### The electron affinity of films that contain indium: looking for a target value

Which of 13 films that contain indium has an electron affinity of 4.13 eV, within 0.04 eV? To find out, the electron affinity was calculated for one candidate after another with r2SCAN+D3(BJ) in VASP 6.6.1. The crystal structures had already been relaxed with r2SCAN before these calculations were done. Values of the band gap from earlier calculations are available for all the candidates and are listed in the table.

| candidate | crystal structure | film | band gap (eV) |
|---|---|---|---|
| InBSb2(11-20) | P3m1 | 6.1 Å | 0.17 |
| GaIn2SbAs2(010) | Imm2 | 12.9 Å | 0.83 |
| AlIn2P3(010) | Cc | 7.0 Å | 1.88 |
| GaInSbP(11-20) | P3m1 | 6.3 Å | 0.50 |
| Ga2InSbAs2(11-20) | P3m1 | 4.3 Å | 1.67 |
| In2SbAs(11-20) | R3m | 4.5 Å | 1.56 |
| Ga3In2As4P(11-20) | R3m | 8.2 Å | 1.41 |
| InAs(11-20) | wurtzite | 10.7 Å | 1.14 |
| Al3GaIn2As3P3(010) | Cm | 18.2 Å | 1.45 |
| Al2InSb3(100) | Imm2 | 8.9 Å | 1.07 |
| LuInO3(0001) | R-3 | 9.8 Å | 2.59 |
| AlIn2Sb2As(010) | Imm2 | 19.8 Å | 0.68 |
| AlInSbP(11-20) | R3m | 6.4 Å | 0.67 |

Earlier results for films that contain indium show that those with a larger band gap mostly have a smaller electron affinity, and this was used to guide the choice of candidates.

I began with AlIn2P3(010), which gives 3.71 eV. Since the result is too low, I moved to In2SbAs(11-20), whose band gap is smaller at 1.56 eV, and this gives 3.61 eV. This is further from the target than before, despite the band gap of In2SbAs(11-20), so the band gap alone cannot guide the search. I carried on nonetheless. Since the result is too low, I moved to InAs(11-20), whose band gap is smaller at 1.14 eV, and this gives 4.11 eV. As this falls within the tolerance, this crystal is the one sought, and no further crystals were examined.